At which biaxial strain in the (001) plane does the mean nearest-neighbour distance of YNi2B2C (I4/mmm) reach 1.8660 Å, within 0.0009 Å? To answer this, calculations with vdW-DF-cx in SIESTA 5.4.2 are run at several settings. The settings available for the runs are limited to -2, -1, 0, +1 and +2 %.

The first run, at −2 %, gives 1.8469 Å.

The result up to this point is too low. It is known that stretching a crystal usually moves its atoms apart, so the setting has to be shifted accordingly, and with −1 % the calculation gives 1.8520 Å.

Drawing a straight line through the two latest results, we expect the target near +1.7 %. We therefore run at +2 %, the closest setting available, and obtain 1.8654 Å.

Since this is within the tolerance, no further runs are needed, and the search ends after three runs.

For reference, every run discussed so far is collected in the following table, in the order in which it was carried out.

\begin{tabular}{lr}
\hline
strain (\%) & mean nearest-neighbour distance (Å) \\
\hline
-2 & 1.8469 \\
-1 & 1.8520 \\
2 & 1.8654 \\
\hline
\end{tabular}